The task is to find the strain along [110] under uniaxial stress that brings the density of BaMn2Sb2 (I4/mmm) to 6.260 g/cm³, within 0.004 g/cm³. Each run is a calculation with MACE-MPA-0 in MACE. The allowed settings are -2.4, -1.2, 0, +1.2 and +2.4 %, and no others.

We begin at 0 %. The result is 6.228 g/cm³. The value so far is too low. We know that stretching a crystal usually lowers its density. This tells us which side to search. The next setting is −1.2 %, and it gives 6.251 g/cm³. The value moved toward the target without reaching it. So we go further, to −2.4 %. The result is 6.273 g/cm³. The settings −2.4 % and −1.2 % are neighbours. The target 6.260 g/cm³ lies between their results. Neither result is within the tolerance, however. The closer of the two is −1.2 %, with 6.251 g/cm³. A straight line between the two results reaches the target at about −1.7 %.